The volume per atom was to come to 23.8 Å³, within 0.5 Å³, for one of 11 crystals of three elements. The candidates were calculated singly with GFN1-xTB in tblite.

The candidates, with their mean atomic mass as already known:

<table>
<tr><th>candidate</th><th>mean atomic mass (u)</th></tr>
<tr><td>AlGa2As3 (Cc)</td><td>65</td></tr>
<tr><td>Si3GeC4 (P-43m)</td><td>26</td></tr>
<tr><td>Ga6As5P (Cm)</td><td>69</td></tr>
<tr><td>Si8GeC3 (Cm)</td><td>28</td></tr>
<tr><td>Al2In3P5 (Cm)</td><td>55</td></tr>
<tr><td>SiGe3Sn2 (Cmc2_1)</td><td>81</td></tr>
<tr><td>Si5Ge5Sn2 (Pm)</td><td>62</td></tr>
<tr><td>Al3As2P (P3m1)</td><td>44</td></tr>
<tr><td>AlGa5As6 (C222)</td><td>69</td></tr>
<tr><td>LiZnC12 (P6/mmm)</td><td>15</td></tr>
<tr><td>Si3Ge5Sn2 (Cm)</td><td>68</td></tr>
</table>

The candidates were ordered using earlier results for crystals of three elements: in those, a higher mean atomic mass mostly meant a larger volume per atom. The calculation for Si3GeC4, taken first, gave 11.5 Å³. Since the value fell short of the target, SiGe3Sn2, with its higher mean atomic mass of 81 u, was taken next, giving 26.1 Å³. The result was too high. Next came Ga6As5P, with a lower mean atomic mass of 69 u, which gave 23.8 Å³. This crystal met the target within the tolerance, so the search ended here.